This search looks for the pressure that brings the minimum direct gap of AlB7N8 (P-6m2) to 3.520 eV, to within 0.040 eV, using HSE06@PBE in GPAW 26.7.0. The crystal structures used here had previously been brought to equilibrium with PBE+D3(BJ). Because runs can only be performed at 0, 1.5, 3 and 6 GPa, the question comes down to choosing among these settings.

Starting at 0 GPa, the calculation returns 4.207 eV.
The search began at the edge of the range, where the result turned out too high. That narrowed the options to settings on one side only, and the following run, with 1.5 GPa, gives 3.954 eV.
Fitting a straight line to the last two points puts the target near 4.1 GPa. At 3 GPa, the nearest setting available, the result is 3.774 eV.
A straight line through the last two runs reaches the target at about 5.1 GPa. The nearest available setting is 6 GPa, which gives 3.499 eV.
The result sits close enough to the target to count as a hit, and the search finishes after four runs.

The following table brings all of the runs together, keeping the order in which they were done.

```
pressure (GPa)	minimum direct gap (eV)
0	4.207
1.5	3.954
3	3.774
6	3.499
```